It was to be determined which of 11 crystals of space group Pm that contain germanium has a bulk modulus of 183.43 GPa within 3.00 GPa. Candidates were calculated one after the other using UPET 0.3.1 at the PET-OMat-S level.

The candidates are listed below together with their formation energy, taken from earlier calculations.

```
candidate      formation energy (eV/atom)
Ti4GeSn2C                         -0.0665
Ti2Pt2Si3Ge                       -0.5434
Pd3Pt3Si2Ge                       -0.6277
Ni2PdPtSi2Ge2                     -0.4214
Ni2Pt6Si3Ge                       -0.5232
SiGe5SnC5                          0.6620
Zr4Pd3PtSiGe3                     -0.9577
W3MoSi7Ge                         -0.3103
Ni3Pt5Si7Ge                       -0.5644
TiCoNi2Ge4                        -0.2376
Pd3Pt3SiGe2                       -0.5398
```

Among crystals of space group Pm that contain germanium, a higher formation energy has mostly been found together with a lower bulk modulus in earlier results. The choice of the next candidate is guided by this.

TiCoNi2Ge4 was calculated first, yielding a bulk modulus of 116.75 GPa. Since the last result was too low, a candidate with a lower formation energy was taken. For Pd3Pt3Si2Ge (-0.6277 eV/atom), 181.54 GPa was obtained. This crystal meets the tolerance and is recorded as the result of the search, which required two runs.